## Selecting from crystals of space group P-6m2 by elastic constant C44

The task is to find, among 14 crystals of space group P-6m2, one whose elastic constant C44 equals 41 GPa within 6 GPa. Calculations with PET-MAD-S 1.6 in UPET 0.3.1 are done one candidate at a time.

Earlier calculations give the volume per atom for every candidate. The following table lists them.

```
candidate   volume per atom (Å³)
Zr2TaNbN4                 11.256
ScV2IN2                   14.058
Nb4VC2N3                  10.741
Nb2SeS                    16.593
BaLu2Ti                   28.991
K2ZnCdP2                  26.013
Sr2Ag2SbAs                26.759
Na6CS                     20.960
ZrHf3Nb4N8                11.125
InPd4Ge                   15.843
ZrHf5                     22.694
Sr2Ag2BiAs                27.547
Sr2Ag2PbAs                27.612
Sr2TlAsI2                 37.929
```

We draw on earlier results for crystals of space group P-6m2. In these, a larger volume per atom usually comes with a lower elastic constant C44. The search is guided accordingly.

The first candidate is ZrHf3Nb4N8. Its elastic constant C44 comes out as 164 GPa.

The value is too high. A larger volume per atom is called for, so Sr2Ag2SbAs comes next (26.759 Å³). The result is 27 GPa.

A straight line through the last two results puts the target at a volume per atom of about 25.161 Å³. Of the remaining candidates, K2ZnCdP2 comes nearest, at 26.013 Å³. It gives 18 GPa.

The rule of thumb fails for K2ZnCdP2. Its result lies further from the target. So the volume per atom is only a partial guide, and the search continues. Since the value is too low, we try ZrHf5, which has a smaller volume per atom (22.694 Å³). It gives 39 GPa.

With this result the target is met. The search ends here.